There are 11 candidates, all point defects in crystals that contain carbon. The goal is a maximum gap near the Fermi level of 0.921 eV, with a tolerance of 0.100 eV. Calculations use GFN1-xTB in tblite 0.8.0, one crystal at a time.

Earlier calculations give the distance to the site's neighbours of each candidate:

```json
[
  {"candidate": "Si7SnC8", "crystal structure": "R3m", "defect": "14.3% P", "mean distance to neighbours (Å)": 1.866},
  {"candidate": "SiC", "crystal structure": "I-4m2", "defect": "6.25% B, +1% biaxial strain in the (001) plane", "mean distance to neighbours (Å)": 1.763},
  {"candidate": "SiC3", "crystal structure": "P3m1", "defect": "As-doped, cell of 36 atoms", "mean distance to neighbours (Å)": 1.997},
  {"candidate": "Si3GeC4", "crystal structure": "P-43m", "defect": "Sb-doped, cell of 32 atoms", "mean distance to neighbours (Å)": 2.123},
  {"candidate": "TiSi4C5", "crystal structure": "R3m", "defect": "P-doped, cell of 40 atoms", "mean distance to neighbours (Å)": 1.883},
  {"candidate": "SiGe5C6", "crystal structure": "P31m", "defect": "P-doped, cell of 36 atoms", "mean distance to neighbours (Å)": 2.290},
  {"candidate": "C", "crystal structure": "P6_3/mmc", "defect": "P-doped, cell of 48 atoms", "mean distance to neighbours (Å)": 1.731},
  {"candidate": "Si5SnC6", "crystal structure": "R3", "defect": "5% Sb", "mean distance to neighbours (Å)": 2.239},
  {"candidate": "HfSi5C6", "crystal structure": "Pm", "defect": "N-doped, cell of 24 atoms", "mean distance to neighbours (Å)": 1.986},
  {"candidate": "GeC7", "crystal structure": "P-43m", "defect": "P-doped, cell of 64 atoms", "mean distance to neighbours (Å)": 1.737},
  {"candidate": "SiC7", "crystal structure": "P-42m", "defect": "H-doped, +0.8% biaxial strain in the (001) plane, cell of 32 atoms", "mean distance to neighbours (Å)": 1.711}
]
```

Among point defects in crystals that contain carbon, a larger distance to the site's neighbours mostly goes with a smaller maximum gap near the Fermi level. Earlier results show this. The choice of candidate follows it.

SiC with 6.25% B is calculated first. It gives 1.891 eV. That is too high. The next candidate has a larger distance to the site's neighbours: P-doped TiSi4C5, at 1.883 Å. It gives 0.881 eV. This is the crystal sought. The search ends.